This search covers 10 crystals that contain hafnium. The goal is a bulk modulus of 101.6 GPa within 7.0 GPa, and we calculate candidates one at a time using PET-OMat-S in UPET 0.3.1.

From earlier calculations, the formation energy is already known for every candidate:

```
candidate,formation energy (eV/atom)
ZrHfV2H8 (R-3m),-0.34
Hf2CoNi3Si4 (P-4m2),-0.75
Hf2Ta3N5 (R-3m),-1.27
NaLi2HfCuSe4 (P-42m),-1.07
Hf2CoPt3Si4 (Cm),-0.76
Hf4CN3 (I4/mmm),-1.65
HfTa2C3 (P-3m1),-0.80
HfCo3 (R-3m),-0.22
SrHfC4 (C2/m),-0.01
Hf4CN2 (I4/mmm),-1.37
```

Among crystals that contain hafnium, a higher formation energy has mostly gone with a lower bulk modulus in earlier results. We use that to guide the choice.

Our first calculation is for ZrHfV2H8 and gives 142.0 GPa.

The value lies above the target, and SrHfC4, whose formation energy of -0.01 eV/atom is higher, is tried next. The result is 104.8 GPa.

That matches the target of 101.6 GPa, and the search ends after two runs.